# Searching crystals of space group C2 for a wanted formation energy

Goal: a formation energy of −0.4099 eV/atom, within 0.0700 eV/atom, among 11 crystals of space group C2. Method: PBEsol in VASP 6.6.1, applied to one candidate after another.

Previous calculations already give one property for each candidate. That property is the volume per atom. The table shows it.

```
candidate     volume per atom (Å³)
Nb6Si2CO3                   12.728
SiGe2SnO8                   15.288
ZrHf5S2                     20.262
ZnGa2Te2Se2                 26.683
AgAuSb3                     24.212
ZnCu2SiSe2S2                19.108
Al3GaCd2S8                  22.090
TiTaSi2Ge2                  14.853
AlIn3Sb2P2                  28.369
GeSnTe2                     28.620
SiCO4                       13.474
```

Among crystals of space group C2, a larger volume per atom mostly goes with a higher formation energy. Earlier results show this. It guides which candidate to try next.

First candidate: SiCO4, with a formation energy of −1.9605 eV/atom. Too low. The next choice is ZnGa2Te2Se2, whose volume per atom is larger, at 26.683 Å³. Its result is −0.4554 eV/atom. That crystal meets the target of −0.4099 eV/atom. The search ends after two runs.